## Screening crystals that contain rubidium for a required minimum direct gap

We look among 9 crystals that contain rubidium for one with a minimum direct gap of 1.7 eV, to within 0.2 eV. Each candidate is calculated separately with HSE06@PBE in GPAW. Structural relaxation was done separately, with r2SCAN, ahead of the calculations reported here. The mean atomic mass is already known for every candidate and is listed below.

| candidate | structure | mean atomic mass (u) |
|---|---|---|
| Rb6Br4O | R-3c | 77.1 |
| RbSrCO3F | P-6m2 | 36.0 |
| Rb2S | antifluorite | 67.7 |
| RbCl | rock salt | 60.5 |
| Rb2SnAs2 | Ibam | 87.9 |
| Rb2PtI6 | Fm-3m | 125.3 |
| Rb2SnBr6 | Fm-3m | 85.5 |
| RbInTe2 | I4/mcm | 113.9 |
| Rb2KAsF6 | Fm-3m | 39.9 |

We rely on a trend seen earlier for crystals that contain rubidium: where the mean atomic mass is higher, the minimum direct gap is mostly smaller. This helps decide which candidate comes next.

1. The calculation for Rb2SnBr6, our first candidate, returns 2.3 eV.
2. To bring the value down toward the target, we try a higher mean atomic mass. Rb2SnAs2, at 87.9 u, gives 1.7 eV.

This crystal falls within the tolerance of the target, so the search ends with it.